## GeS (Pnma): the number of layers required for a given band gap

The question was at which number of layers the band gap of GeS (Pnma) reaches 1.462 eV, within 0.010 eV. It was answered by calculations with rVV10 in VASP 6.6.1. The answer has to be looked for among 1, 2, 3 and 4 layers, since runs are possible at these settings only.

At 2 layers, the first run gave 1.564 eV.

Too high a value was obtained, and one run does not show which way to go. A second run at 4 layers gave 1.461 eV. The target of 1.462 eV is met within the tolerance, so no further runs were needed.